### Target longitudinal speed of sound in crystals of space group Cm

Goal: a longitudinal speed of sound of 7.003 km/s, within 0.100 km/s, among 9 crystals of space group Cm. Method PBE, program unnamed, one crystal per run.

Table of candidates with mean atomic mass, known in advance:

| candidate | mean atomic mass (u) |
|---|---|
| YInB2N4 | 35.2 |
| HfGe2SnO8 | 47.5 |
| ScAlGa2In2N6 | 43.8 |
| Al3GaB2N6 | 21.4 |
| AlGa5N6 | 38.3 |
| Al3InSb2P2 | 62.7 |
| YAlGa4N6 | 39.9 |
| Al2GaB3P6 | 28.5 |
| Al6Sb3As2P | 59.0 |

For crystals of space group Cm, earlier results give a trend: where the mean atomic mass is higher, the longitudinal speed of sound is mostly lower. The choice of candidates follows this.

1. Began with ScAlGa2In2N6, which gives 6.614 km/s.
2. Below target, so lower mean atomic mass next: AlGa5N6, mean atomic mass 38.3 u, gives 7.607 km/s.
3. From the last two results, linearly, target at mean atomic mass ≈ 41.6 u. YAlGa4N6 comes closest with 39.9 u and gives 7.048 km/s.

Accepted as the crystal looked for. Total: three runs.